Crystals that contain aluminium: locating a crystal with a prescribed effective hole mass

We searched 13 crystals that contain aluminium for a crystal whose effective hole mass equals 0.126 mₑ to within 0.030 mₑ, calculating one candidate at a time with PBEsol in the unnamed code. The band gap of each candidate, known from earlier calculations, is listed below.

| candidate | band gap (eV) |
|---|---|
| Al5As4P (Cm) | 1.3 |
| NaLiAl2Se4 (C222_1) | 2.5 |
| AlB3As2P2 (Fmm2) | 0.5 |
| AlGaAsP (Cm) | 1.4 |
| CaAlAsO (P6_3mc) | 2.0 |
| Al2InSbP2 (P3m1) | 0.5 |
| Al3AsP2 (Cc) | 1.4 |
| AlGa2In3P6 (P3m1) | 0.6 |
| Sc3AlGa4O12 (P1) | 3.1 |
| Al2GaAg3S6 (P31m) | 1.3 |
| Al2Ga2Sb3As (Cm) | 0.3 |
| AlGa4SbAs3P (Cm) | 0.5 |
| Al3Ga4InAs8 (Pm) | 0.6 |

The choice was guided by earlier results for crystals that contain aluminium, in which a larger band gap mostly went with a larger effective hole mass.

For AlB3As2P2, the first crystal calculated, the result was 0.247 mₑ. The value was above the target. A crystal with a smaller band gap, Al2Ga2Sb3As at 0.3 eV, was calculated next and yielded 0.100 mₑ. This matched the target of 0.126 mₑ within the tolerance, so this crystal was the one being looked for.